Target: minimum direct gap of 0.67 eV for CdO (zinc blende), within 0.02 eV. Setting to vary: thickness of a film with (110) faces. Calculations with PBE in VASP. The available settings are 5.5, 7.3, 9.1 and 10.9 Å. Nothing in between can be run.

Started at 9.1 Å. Result: 0.57 eV. Value too low so far. Direction unknown, so tried 5.5 Å. Got 0.84 eV. Between 5.5 Å and 9.1 Å, then. Ran 7.3 Å. Result: 0.68 eV. Close enough to 0.67 eV. Search done after three runs.

All runs so far, in the order they were made:

\begin{tabular}{lr}
\hline
thickness (Å) & minimum direct gap (eV) \\
\hline
9.1 & 0.57 \\
5.5 & 0.84 \\
7.3 & 0.68 \\
\hline
\end{tabular}